We used UPET 0.3.1 with PET-OMat-S to work out which pressure gave ZrHf2SiO8 (Cm) a mean nearest-neighbour distance of 1.8866 Å, allowing 0.0010 Å either way. Only the settings 0, 2.5, 5, 7.5 and 10 GPa are admissible for the calculations.

We started at 0 GPa and got 1.8954 Å. At this point the value was too high. We knew that pressure usually brings the atoms closer together, so we moved to 2.5 GPa, which gave 1.8919 Å. The direction was right but the step was too short. The next run, further on at 5 GPa, gave 1.8862 Å. So we had hit the target within the tolerance and stopped. Interpolated between the runs, the exact value of 1.8866 Å sat at about 4.82 GPa.

For reference, this is every run we made, listed in the order we made them.

| pressure (GPa) | mean nearest-neighbour distance (Å) |
|---|---|
| 0 | 1.8954 |
| 2.5 | 1.8919 |
| 5 | 1.8862 |